Take BiSbTe3 (R3m). We change its share of Te replaced by Se until the formation energy is −0.296 eV/atom, within 0.008 eV/atom. The calculations are PET-OMat-S+D3(BJ), done in UPET 0.3.1. Nothing between the listed points is computed. The available settings are 0, 33.3, 66.7 and 100 %.

The first run is at 100 %. It gives −0.336 eV/atom. At the extreme setting used first, the computed value is too low. The remaining settings lie on a single side, and 33.3 % is taken next. It gives −0.219 eV/atom. The last two runs define a straight line. That line reaches the target around 77 %. So we go to 66.7 %, which gives −0.300 eV/atom. This is close enough to −0.296 eV/atom. We are done, after three runs.